### Dependence of the band gap of Zn3CdSe2S2 (Cmm2) on share of Zn replaced by Mg

Target: band gap of Zn3CdSe2S2 (Cmm2) equal to 1.2 eV ± 0.1 eV, varying the share of Zn replaced by Mg. Method: PBEsol, run in VASP. Calculations are available only at the following settings: 0, 33.3, 66.7 and 100 %.

At 33.3 % the calculation yields 1.5 eV.
Since the result lies above the target and one run fixes no direction, a further run is made at 66.7 %. It yields 1.8 eV.
Because the last step increased the distance to the target, the next run is made on the other side, at 0 %. It yields 1.2 eV.
The deviation from 1.2 eV is within the tolerance. The search is complete after three runs.

All runs described above are listed below in the order in which they were made.

```
share replaced (%)  band gap (eV)
33.3                          1.5
66.7                          1.8
0                             1.2
```